The pressure at which the lattice parameter c of TaVN2 (P-6m2) reaches 5.498 Å, within 0.002 Å, was sought by calculations at the r2SCAN level with VASP. Only the settings 0, 3, 6 and 12 GPa can be used for the runs.

Initially, 0 GPa was used, and 5.524 Å was obtained. A value that is too high has been obtained up to this point. Since pressure usually shortens the lattice parameters, the setting 6 GPa is selected next, and the result is 5.499 Å. The target of 5.498 Å is thus met within the tolerance, and the search is ended after two runs.